For CaGaGeH (P3m1), the question is which biaxial strain in the (0001) plane gives a volume per atom of 17.49 Å³ within 0.05 Å³. Each run is an r2SCAN calculation in GPAW 26.7.0. The answer is limited to the computed settings, which are -1, 0, +1 and +2 %.

A first calculation at 0 % yields 17.59 Å³.

The current result is too high, and stretching a crystal usually gives it more volume. The search therefore moves to −1 %. This gives 17.33 Å³.

No available setting meets the target. The neighbouring settings −1 % and 0 % bracket 17.49 Å³, yet both results fall outside the tolerance. Setting 0 % comes closest with 17.59 Å³, and linear interpolation places the target near −0.4 %.